At which pressure does the volume per atom of CaZn2As2 (P-3m1) reach 18.0 Å³, within 0.1 Å³? This was determined by PET-OMAD-S+D3(BJ) calculations in UPET 0.3.1. Calculations are available only at 0, 2, 4 and 6 GPa.

Starting at 0 GPa, the calculation returns 19.4 Å³. So far the value is too high. It is known that pressure lowers the volume per atom. The search therefore continues with 4 GPa, and the result is 18.4 Å³. The last two runs, joined by a straight line, point to approximately 5.6 GPa. At 6 GPa, the closest available setting, the value is 18.0 Å³. The result is within the tolerance, so no further runs are needed. The search required three runs in total.

For reference, the runs are summarised below in the order of their execution.

| pressure (GPa) | volume per atom (Å³) |
|---|---|
| 0 | 19.4 |
| 4 | 18.4 |
| 6 | 18.0 |